Band gap of AlGa2SbAs2 (Imm2) as a function of strain along [100] under uniaxial stress

The strain along [100] under uniaxial stress at which the band gap of AlGa2SbAs2 (Imm2) comes to 1.155 eV, within 0.010 eV, is sought. Calculations were performed with mBJ in VASP. The crystal structures had been relaxed with r2SCAN before these calculations. No settings other than -2.25, -1.5, -0.75 and 0 % were considered in the calculations.

At -2.25 %, the first run yields 1.065 eV.

The extreme setting used first gave too low a value. Consequently, only the settings on one side were left to be tried, and the run with -0.75 % followed, yielding 1.223 eV.

The last two runs, joined by a straight line, place the target at about -1.40 %. At -1.5 %, the nearest setting available, 1.149 eV is obtained.

This value lies within the tolerance, so the search was concluded after three runs.